Aim: find which of 12 films that contain tellurium has an electron affinity of 3.749 eV, within 0.060 eV. The electron affinity is calculated with PBE in GPAW, one candidate at a time.

The band gap of every candidate is known from earlier calculations:

```
candidate        crystal structure                     film  band gap (eV)
ZnCd4Te5(100)                 Imm2                    9.2 Å          1.430
BiSb3Te5Se(010)                 Cm                    4.3 Å          1.483
GeSn2Te2Se(010)             P2_1/m                    6.5 Å          0.597
ZnHg2Te3(010)                 Imm2                   20.6 Å          0.354
TlAgTe(010)                   Pnma                    4.9 Å          0.528
TeO3(100)                     Pnma                   10.6 Å          0.504
Zn2TeS(11-20)                  R3m                    4.1 Å          2.598
Cd2HgTe3(100)                I-4m2                    7.1 Å          1.152
BeTe(10-10)               wurtzite                   13.8 Å          2.010
Si7Te2S12(110)                   –  14 Å, Te at the surface          1.664
Cd3TeSe2(11-20)               P3m1                    4.5 Å          1.879
Ag2Te(001)                  P2_1/c                    7.7 Å          0.502
```

Earlier data on films that contain tellurium: band gap and electron affinity mostly move in opposite directions. So a larger band gap points to a smaller electron affinity. This guides the selection. GeSn2Te2Se(010) is calculated first. The electron affinity is 4.047 eV. The last result is too high, so the search moves to a larger band gap. Cd2HgTe3(100) (1.152 eV) gives 4.027 eV. Too high. So the next candidate has a larger band gap. This is ZnCd4Te5(100), at 1.430 eV. Result: 3.882 eV. A straight line through the last two results puts the target at a band gap of about 1.685 eV. Closest among those left is Si7Te2S12(110) (1.664 eV), which gives 4.133 eV. The result for Si7Te2S12(110) moved away from the target. This goes against the rule of thumb. So the band gap is not all that counts. The search goes on. To bring the value down, the next candidate has a larger band gap. This is Cd3TeSe2(11-20) at 1.879 eV, giving 3.761 eV. It matches 3.749 eV within the tolerance. The search ends with this crystal.